The aim is to find the pressure at which the density of KLiTa2O6 (R32) reaches 7.068 g/cm³, within 0.010 g/cm³. This is determined by a series of PBEsol calculations in Quantum ESPRESSO 7.5. Within this study, a crystal can be evaluated at 0, 1.5, 3 and 4.5 GPa only.

At 4.5 GPa, the initial calculation yields 7.219 g/cm³. So far the value is too high. It is known that pressure raises the density. The search therefore moves to 1.5 GPa, and the result is 7.073 g/cm³. This agrees with the target of 7.068 g/cm³ within the tolerance, and the search ends after two runs.